Question: which of 8 crystals with the Heusler structure has a density of 6.8 g/cm³, within 0.2 g/cm³? The density is calculated with HSE06 in the unnamed code, one candidate at a time.

For all candidates, the mean atomic mass is already available:

```
candidate,mean atomic mass (u)
TiTaW2,149.12
Al2CuIr,77.43
AuPd2Sn,132.13
AlFeCo2,50.17
GaFeCo2,60.86
MgScAg2,71.25
HfInCu2,105.10
VAlNi2,48.83
```

For crystals with the Heusler structure, a higher mean atomic mass has mostly gone with a higher density in earlier results, and the choice follows this.

The first candidate is Al2CuIr. Its density comes out as 9.6 g/cm³.

The value exceeds the target, so the choice moves to a lower mean atomic mass. VAlNi2 (48.83 u) gives 6.9 g/cm³.

This is the crystal sought, and the search stops here after two runs.